### Biaxial strain in the (11-20) plane as a route to a target minimum direct gap in Zn2Cd3Se5 (R3m)

At which biaxial strain in the (11-20) plane does the minimum direct gap of Zn2Cd3Se5 (R3m) reach 1.07 eV, within 0.01 eV? Calculations with r2SCAN in VASP answer this. The search is limited to the settings 0, +0.5, +1 and +1.5 %, since runs are possible there and nowhere else.

At 0 %, the first value is 1.12 eV. An end setting was tried first, and the value it gave lies above the target. The remaining candidates are therefore all on one side. +1 % is next and yields 1.02 eV.

Drawing a straight line through the last two results puts the target near +0.50 %. The next run is at +0.5 %, the nearest setting available, and gives 1.07 eV. That meets the target within the tolerance, so the search finishes with three runs.